Which biaxial strain in the (001) plane gives CuPb2TeO6 (I4/m) a density of 8.905 g/cm³, within 0.007 g/cm³? To find out, we ran r2SCAN calculations in the unnamed plane-wave code at several settings. Only the settings -1, 0, +1 and +2 % were available for the runs.

The initial setting is 0 %, and it gives 8.993 g/cm³.

With the value too high, the choice of the next setting follows from the fact that stretching a crystal usually lowers its density. Accordingly, +1 % is tried next, and it yields 8.949 g/cm³.

A straight line through the last two runs reaches the target at about +2.0 %. The nearest available setting is +2 %, which gives 8.907 g/cm³.

The result is close enough to the target of 8.905 g/cm³, and the search stops after three runs.